Target for this search: a minimum direct gap of 1.456 eV for Sc3Ga2InN6 (P3m1), within 0.020 eV, set by choosing the biaxial strain in the (0001) plane. The runs are done with WC in SIESTA 5.4.2. These results rest on structures relaxed earlier with r2SCAN. We can run the calculations at -3.6, -2.4, -1.2 and 0 %, and at no other settings.

A first run at -3.6 % comes out at 1.200 eV. Too low at the extreme setting means the remaining settings are all on one side. The next run uses -2.4 % and returns 1.329 eV. A straight line through the last two runs reaches the target at about -1.2 %. The nearest available setting is -1.2 %, which gives 1.449 eV. The search is complete after three runs, since the value meets the tolerance.